The goal is a band gap of 1.726 eV for MgZnSe2 (P3m1), with a tolerance of 0.003 eV, and the setting we vary is the biaxial strain in the (0001) plane. Each run is a PBE calculation in FLEUR. One thing to keep in mind: the structures were relaxed beforehand with a different method, PBEsol. Runs exist for -1.6, -0.8, 0, +0.8 and +1.6 %. Those are the only settings we can pick from.

At 0 %, the first calculation comes out at 1.694 eV. The result is too low. To find out which direction helps, we make a second run at +1.6 %, which comes out at 1.556 eV. Wrong direction. So we switch to the other side and try -0.8 %, which gives 1.719 eV. That went the right way without reaching the target. Going further, to -1.6 %, gives 1.736 eV. Neither -1.6 % nor -0.8 % gives a result within the tolerance of the goal, even though 1.726 eV lies between them and they are neighbours. The closer one is -0.8 %, which gives 1.719 eV. Interpolating linearly between the two results, we would expect to reach the target at about -1.13 %.